This entry tracks a search over strain along [100] under uniaxial stress for Sr2TiNbO6 (I4/m). The target is a transverse strain of 0.52 % within 0.06 %, and each run uses MACE-MPA-0 in MACE. Only -2, -1, +1 and +2 % are available as settings for the runs.

At -1 %, the first calculation returns 0.28 %. With the value too low and the fact that a crystal that is stretched in one direction usually shrinks across it, -2 % is the next setting to run. It yields 0.56 %. This meets the tolerance. Search finished. Between the runs, interpolation places the exact target of 0.52 % at about -1.86 %.